The task is to locate the biaxial strain in the (0001) plane at which AlMo3C2 (P6_3/mmc) reaches a volume per atom of 12.11 Å³, with a tolerance of 0.03 Å³. Calculations were done with PET-OMAD-S in UPET 0.3.1. Runs are available only at -2.4, -1.2, 0, +1.2 and +2.4 %.

A first calculation at −2.4 % returns 11.81 Å³. At this stage the value is too low. Given that stretching a crystal usually gives it more volume, 0 % is the setting to try. It returns 12.10 Å³. That is within tolerance of the target, so the search stops here.